Using the unnamed code with PBEsol, we searched for the biaxial strain in the plane normal to [001] that brought the band gap of BaAg2GeS4 (I-42m) to 0.91 eV, within a tolerance of 0.02 eV. Only the settings -3, -2.25, -1.5, -0.75 and 0 % were available for the calculations.

We started at 0 % and obtained 0.48 eV. An extreme setting was used first, and its result was too low. This left settings on one side only. Of these, −0.75 % was calculated next, with a result of 0.57 eV. A straight line through the last two runs reached the target at about −3.58 %. The nearest available setting, −3 %, gave 0.92 eV. This met the target of 0.91 eV within the tolerance, completing the search after three runs.

The runs described above were made in the order shown below.

| strain (%) | band gap (eV) |
|---|---|
| 0 | 0.48 |
| −0.75 | 0.57 |
| −3 | 0.92 |